**The biaxial strain in the (0001) plane at which SiGeO4 (P321) attains a prescribed density**

The biaxial strain in the (0001) plane is varied until the density of SiGeO4 (P321) lies within 0.005 g/cm³ of 2.705 g/cm³. The density is obtained with CHGNet 0.3.0 in the chgnet package. Only the settings -2.4, -1.6, -0.8 and 0 % are available for calculation.

At 0 %, the first run yields 2.674 g/cm³. The last result was too low. The relevant physical fact is that stretching a crystal usually lowers its density. Accordingly, -1.6 % was chosen next. This run gave 2.744 g/cm³. A straight line through the last two runs reaches the target at about -0.71 %. The nearest available setting is -0.8 %, which gives 2.708 g/cm³. The deviation from 2.705 g/cm³ is within the tolerance. In total, the search took three runs.